Among 10 crystals of four elements, one is sought whose volume per atom is 27.171 Å³, within 0.700 Å³. Each candidate is calculated in turn, using PBE in VASP. For each candidate, the known mean atomic mass is listed below.

<table>
<tr><th>candidate</th><th>structure</th><th>mean atomic mass (u)</th></tr>
<tr><td>AlIn3B2N6</td><td>P31m</td><td>39.76</td></tr>
<tr><td>Ga2In3Sb4As</td><td>Cm</td><td>104.59</td></tr>
<tr><td>MgZn2Cd2S5</td><td>R3m</td><td>54.02</td></tr>
<tr><td>Ni7RhRu8As8</td><td>Fm-3m</td><td>80.07</td></tr>
<tr><td>K2CdAu4S4</td><td>Ibam</td><td>100.61</td></tr>
<tr><td>SrZrAg2Te4</td><td>Cmm2</td><td>113.12</td></tr>
<tr><td>MnAl9HgMo</td><td>P-6m2</td><td>49.53</td></tr>
<tr><td>GaAuAsP</td><td>R3m</td><td>93.15</td></tr>
<tr><td>Ga5AsP2N2</td><td>R3m</td><td>51.35</td></tr>
<tr><td>BeCd2Te2Se</td><td>P3m1</td><td>94.67</td></tr>
</table>

Earlier work on crystals of four elements gives a rule. A higher mean atomic mass mostly means a larger volume per atom. The search follows this rule.

The search starts with AlIn3B2N6. It gives 11.458 Å³. This falls short of the target. The next crystal, BeCd2Te2Se, has a higher mean atomic mass of 94.67 u. Its result is 29.380 Å³. On a straight line through the last two points, the target lies at a mean atomic mass of about 87.90 u. GaAuAsP, with 93.15 u, is nearest among those left. Its result is 22.562 Å³. The search ended without a match. From the results so far and the search rule, the wanted crystal should have a mean atomic mass between 93.15 u and 94.67 u. None of the untried candidates lies in that range. The closest result was that of BeCd2Te2Se, with 29.380 Å³.